To find a minimum direct gap of 7.42 eV, within 0.10 eV, among 9 crystals of space group I-4, I ran LDA calculations in FLEUR MaX-R8.1 for one candidate after another. Structural relaxation was carried out separately, with PBEsol, prior to these calculations.

For guidance, the table gives the known mean atomic mass of every candidate.

| candidate | mean atomic mass (u) |
|---|---|
| Al2CdSe4 | 68.89 |
| BaZrHfPbO6 | 71.02 |
| ScHf2TaO8 | 59.24 |
| ZnIn2Te4 | 115.06 |
| Al2CdS4 | 42.09 |
| LiZnPS4 | 33.08 |
| BPO4 | 17.63 |
| SiPbS4 | 60.59 |
| SiGeS4 | 38.16 |

The choice of the next candidate is guided by earlier results for crystals of space group I-4, in which a higher mean atomic mass mostly coincided with a smaller minimum direct gap.

Starting with Al2CdS4, the result is 2.74 eV. Too low, so BPO4 was next, as its mean atomic mass of 17.63 u is lower. The result was 7.39 eV. This is the crystal in question, and the search ends after two runs.